Here we search among 12 crystals that contain molybdenum for a crystal with a formation energy of -0.47 eV/atom, give or take 0.02 eV/atom. Each candidate is calculated separately with r2SCAN+D3(BJ) in GPAW 26.7.0. The table below gives the mean atomic mass of each candidate, a value we already know before the search begins.

```
candidate   structure  mean atomic mass (u)
MoS2              R3m                    53
ReWMoS6            Cm                    73
W2Mo2Te5S3         Pm                   108
ReMoS4             Cc                    68
VWMo2S8          Pmm2                    57
Mo2Te3Se       P2_1/m                   109
WMoSe2S2         P3m1                    84
W3MoS12            P4                    65
MoSe2        P6_3/mmc                    85
WMo3S8           Pmm2                    61
TaMo3Se8         Pmm2                    92
ReMoSe4            Cm                   100
```

We can let earlier results guide the search. Among crystals that contain molybdenum, those with a higher mean atomic mass have mostly also shown a higher formation energy. A first calculation for W3MoS12 gives -0.51 eV/atom. The result is too low. Following our rule, we turn to ReMoS4, which has a higher mean atomic mass of 68 u, and obtain -0.76 eV/atom. The result for ReMoS4 has moved away from the target, against our rule of thumb, which shows that the mean atomic mass is not all that matters. We continue the search from here. To bring the value up toward the target, we pick a crystal with a higher mean atomic mass, namely TaMo3Se8 with 92 u. It yields -0.80 eV/atom. Contrary to the rule, TaMo3Se8 takes us further from the target. Clearly the mean atomic mass alone does not decide the outcome, so we carry on. Since the result is too low, the next candidate should have a higher mean atomic mass. Mo2Te3Se, at 109 u, gives -0.40 eV/atom. Estimate by straight line: mean atomic mass ≈ 106 u. Next W2Mo2Te5S3 (108 u): -0.48 eV/atom. Since this result falls within the tolerance, we have found the crystal that matches -0.47 eV/atom, after five runs.